## The pressure required for a chosen lattice parameter a in V (bcc)

We want the pressure at which V (bcc) has a lattice parameter a of 2.931 Å, to within 0.001 Å. The runs use PBEsol in VASP. The available settings are 0, 1.5, 3 and 6 GPa. There are no runs at any other setting.

Starting point: 0 GPa, which gives 2.959 Å. Current value: too high. The physics says that pressure usually shortens the lattice parameters, so the next setting is 1.5 GPa, and it yields 2.951 Å.

Draw a straight line through the last two points: it hits the target near 5.2 GPa. We take 6 GPa, the closest setting, and get 2.931 Å. That meets the target of 2.931 Å within the tolerance, which ends the search.

For reference, the runs just described, in the order they were carried out:

```
pressure (GPa)  a (Å)
0               2.959
1.5             2.951
6               2.931
```